The search described below seeks the strain along [001] under uniaxial stress at which Nb3Sb (Pm-3n) has a volume per atom of 18.38 Å³, within 0.02 Å³, with every run done with PBE in VASP 6.6.1. Runs are available at -3.6, -2.4, -1.2 and 0 % and at no other settings, which means the setting in question can only be one of these.

Starting at 0 %, the calculation gives 18.72 Å³. It is known that stretching a crystal usually gives it more volume. With the current value too high, this pointed the search toward -2.4 %, and the run there gave 18.50 Å³.

A linear estimate from the last two results places the target near -3.7 %. The closest setting available is -3.6 %, where the value is 18.39 Å³. This satisfies the tolerance, and the search is complete.